At which biaxial strain in the (001) plane the minimum direct gap of GaP (zinc blende) comes to 1.863 eV, within 0.006 eV, is settled here by calculations with PBEsol in VASP. Only the settings -2.25, -1.5, -0.75 and 0 % were available for the runs.

A first run is made at -1.5 % and gives 1.898 eV.

The value is too high. Which way to move is not yet known from one run, so -0.75 % is tried next and gives 1.860 eV.

This is within the tolerance, so the search ends here.

Between the runs, interpolation places exactly 1.863 eV at about -0.809 %.